To locate the pressure giving a band gap of 4.603 eV (within 0.010 eV) for Rb5ICl4 (P4/mmm), a series of SCAN calculations was run in VASP 6.6.1. Before the properties were calculated, each structure had been relaxed at the PBE level. The grid of settings comprised 0, 0.5, 1 and 1.5 GPa only.

Starting at 0 GPa, we obtained 4.403 eV. Since the result from the extreme setting used first was too low, all remaining candidates lay on one side of it. The run with 0.5 GPa followed and yielded 4.512 eV.

From the last two points, a linear estimate put the target at roughly 0.92 GPa. The closest setting, 1 GPa, was used next and gave 4.600 eV. This was within the tolerance, and the search ended.

The following table summarizes every run carried out for this section, in chronological order.

| pressure (GPa) | band gap (eV) |
|---|---|
| 0 | 4.403 |
| 0.5 | 4.512 |
| 1 | 4.600 |